We have 14 crystals that contain tin. We want one with a mean nearest-neighbour distance of 2.809 Å, give or take 0.040 Å. Each candidate is calculated separately with SevenNet-l3i5 in SevenNet 0.13.0.

One thing is known in advance: the mean atomic mass. This table gives it for each candidate.

| candidate | structure | mean atomic mass (u) |
|---|---|---|
| GeSnO4 | I-4 | 42.6 |
| HfSn3O8 | P2/m | 55.2 |
| AuPdSn2 | P-3m1 | 135.2 |
| MgV2SnO8 | Amm2 | 31.1 |
| SiSnPb2O8 | P2 | 57.4 |
| CdAg2SnS4 | Ama2 | 71.9 |
| HfSn3O8 | C2/m | 55.2 |
| Ge3SnTe2Se2 | Pm | 93.7 |
| Ni3Sn | I4/mmm | 73.7 |
| SnS2 | P6_222 | 60.9 |
| TiSi2SnO8 | P3m1 | 29.2 |
| Ni3PtSiSn | P3m1 | 86.3 |
| NiCu2PdSn4 | P-3m1 | 95.9 |
| SrHf2SnO6 | P4/mmm | 65.9 |

Earlier results give us a hint for crystals that contain tin. Those with a higher mean atomic mass mostly have a larger mean nearest-neighbour distance as well. We let this guide the choice. First up is Ge3SnTe2Se2, which gives 2.753 Å. We fell short. So we pick NiCu2PdSn4, which has a higher mean atomic mass of 95.9 u. The result is 2.607 Å. The rule of thumb fails for NiCu2PdSn4. Its result is further from the target. The mean atomic mass is only part of the picture. We fell short. So we pick AuPdSn2, which has a higher mean atomic mass of 135.2 u. The result is 2.800 Å. This meets 2.809 Å within the tolerance. So the search has found its crystal.